Calculations with PBEsol in GPAW 26.7.0, done one candidate at a time, were used to find which of 11 single layers that contain sulfur has an electron affinity of 5.6 eV, within 0.1 eV. All calculations use structures relaxed previously with r2SCAN. The table lists the band gap for each candidate, from previous calculations.

| candidate | band gap (eV) |
|---|---|
| In3TeSeS | 1.394 |
| Pt2SnTe4S2 | 1.122 |
| Pt2SnSe4S2 | 1.698 |
| Al3TeSeS | 1.731 |
| W2MoS6 | 1.573 |
| Bi2S2O | 1.946 |
| WSeS | 1.642 |
| Ga3TeSeS | 1.690 |
| ZrHf2TiS8 | 0.719 |
| W2MoTe2Se2S2 | 1.386 |
| Hf3TiS8 | 0.707 |

In single layers that contain sulfur, the band gap and electron affinity have mostly moved in opposite directions in earlier results: a larger band gap, a smaller electron affinity. That is used to pick the next candidate.

The first run, for Pt2SnSe4S2, gives 4.3 eV. That is below target. Next is ZrHf2TiS8, with a smaller band gap of 0.719 eV. Result: 5.6 eV. That is close enough to 5.6 eV to be within the tolerance, so this crystal is the one sought.